# Finding the biaxial strain in the (001) plane that gives FeAsS (P2_1/c) a target density

Using PET-OMAD-S in UPET 0.3.1, the biaxial strain in the (001) plane was adjusted from run to run to bring the density of FeAsS (P2_1/c) to 6.643 g/cm³, within 0.010 g/cm³. The available settings are limited to -2.25, -1.5, -0.75 and 0 %.

A first calculation at 0 % returns 6.481 g/cm³. The current value is too low, and stretching a crystal usually lowers its density. The search therefore continued with −0.75 %, which produced 6.559 g/cm³.

A straight line through the last two runs reaches the target at about −1.56 %. The nearest available setting is −1.5 %, which gives 6.638 g/cm³. As this is close enough to the target of 6.643 g/cm³, no further runs were needed.